The task was to identify which of 11 crystals of space group Imm2 has a minimum direct gap of 1.52 eV within 0.04 eV. The minimum direct gap was computed successively for individual candidates with PBE in FLEUR. The crystal structures had previously been relaxed with PBEsol. The candidates and their previously known mean atomic mass are as follows.

| candidate | mean atomic mass (u) |
|---|---|
| AlGaInP3 | 50.74 |
| SiGe2 | 57.78 |
| ScAlInN3 | 38.13 |
| AlGaInAs3 | 72.72 |
| Al2InSb2As | 81.20 |
| ZnCdHgSe3 | 102.55 |
| Cd2HgS3 | 86.93 |
| Si5Sn | 43.19 |
| YScInN3 | 48.45 |
| AlIn2N3 | 49.77 |
| ZnCd2Te3 | 112.17 |

Earlier results for crystals of space group Imm2 show that those with a higher mean atomic mass mostly have a smaller minimum direct gap. This trend was used to guide the choice among the candidates.

We began with ZnCd2Te3, for which the minimum direct gap is 0.87 eV. With the value below the target, the search moved to Al2InSb2As, a crystal with a lower mean atomic mass (81.20 u), which gives 0.56 eV. The result for Al2InSb2As runs counter to the rule of thumb, and the mean atomic mass therefore cannot be the only consideration. As the result falls short of the target, we turned to a crystal with a lower mean atomic mass, namely ScAlInN3 (38.13 u), which yields 2.10 eV. Fitting a straight line to the last two points, the target corresponds to a mean atomic mass near 54.35 u. SiGe2, at 57.78 u, is the nearest candidate left and yields 1.06 eV. Linear estimation from the two most recent results points to a mean atomic mass of about 49.09 u. Among the remaining crystals, YScInN3, with 48.45 u, is closest and gave 1.53 eV. As this value matches the target within the tolerance, the search ends with this crystal, after five runs in total.